To find which of 13 films that contain lithium reaches a surface energy of 0.5 J/m² within 0.1 J/m², candidates are calculated in turn with MACE-MPA-0+D3(BJ) in MACE.

The mean nearest-neighbour distance of each candidate is already known from earlier calculations and is listed in the table below.

```
candidate         crystal structure    film  mean nearest-neighbour distance (Å)
Li2TaSbO6(11-20)                R-3   5.2 Å                                1.925
Li3AlGa2O6(010)                C2/m   4.3 Å                                1.896
Li2O(110)              antifluorite  13.1 Å                                1.947
LiGaO2(010)                  Pna2_1   9.6 Å                                1.851
LiGaS2(100)                  Pmn2_1   9.5 Å                                2.235
Li2ZrO3(010)                   C2/c   9.1 Å                                2.009
LiNbO2(11-20)              P6_3/mmc   7.2 Å                                2.025
LiMgN(001)                     Pnma   7.5 Å                                2.007
CsLi2Cl3(110)                  Cmcm  21.9 Å                                2.511
SrLi4N2(110)               I4_1/amd   5.3 Å                                1.959
LiBeAs(001)                  P4/nmm  18.2 Å                                2.415
LiInSe2(010)                 Pna2_1   4.3 Å                                2.506
CaLi4N2(110)               I4_1/amd   6.6 Å                                1.953
```

Previous work on films that contain lithium indicates that a larger mean nearest-neighbour distance usually accompanies a lower surface energy. This relation helps decide which candidate to try next.

Starting with Li2ZrO3(010), we obtain 2.5 J/m². The value is above the target. The next candidate therefore has a larger mean nearest-neighbour distance: CsLi2Cl3(110), at 2.511 Å, gives 0.2 J/m². A straight line through the last two results puts the target at a mean nearest-neighbour distance of about 2.446 Å. Of the candidates left, LiBeAs(001) (2.415 Å) comes nearest, and it gave 0.7 J/m². A straight line through the last two results puts the target at a mean nearest-neighbour distance of about 2.453 Å. Of the crystals left, LiInSe2(010) comes nearest (2.506 Å), and it gives 0.5 J/m². This crystal meets the requirement, and the search is complete after four runs.